## Reaching a target density of states near the Fermi level in Mn2Sn (P6_3/mmc) by varying the biaxial strain in the (0001) plane

The question: at which biaxial strain in the (0001) plane does the density of states near the Fermi level of Mn2Sn (P6_3/mmc) reach 0.902 states/eV per atom, within 0.006 states/eV per atom? Calculations with PBEsol in GPAW 26.7.0 answer it. Only the settings -2, -1, +1 and +2 % are open to us.

We begin at +2 %. The result is 0.690 states/eV per atom. The first run used an extreme setting. Its value is too low. Only settings on one side remain. The next run uses +1 %. It gives 0.743 states/eV per atom.

Draw a straight line through the last two results. It meets the target near -2.0 %. We run the nearest setting, -2 %, and get 0.903 states/eV per atom. This meets the target within the tolerance. The search took three runs.